### Which value of the biaxial strain in the (10-10) plane gives MoN (WC type) the required density

Let us find the biaxial strain in the (10-10) plane at which MoN (WC type) reaches a density of 9.58 g/cm³, to within 0.02 g/cm³. We try settings one at a time, calculating each with the unnamed code at the PBEsol level. Keep in mind that results can be obtained for -3, -2, -1 and 0 % only, so those are the settings we can check.

Run one is at -2 % and yields 9.47 g/cm³. With the result too low, we use a piece of physics: stretching a crystal usually lowers its density. That puts the next setting at -3 %, and the calculation gives 9.59 g/cm³. This is within the tolerance, so the search ends here.